At which pressure does the band gap of ZnSnS2 (P-6m2) reach 0.27 eV, within 0.02 eV? LDA calculations in GPAW 26.7.0 are used to find out. Lattice parameters and atomic positions were fixed at the values from a rev-vdW-DF2 relaxation. Runs are available only at 0, 0.5, 1 and 1.5 GPa.

The search starts at 1.5 GPa, where the value is 0.18 eV. The starting run, at the edge of the range, returned a value below the target. This leaves settings on a single side. The run with 1 GPa follows and yields 0.27 eV. The search is complete after two runs, since this value is within the tolerance.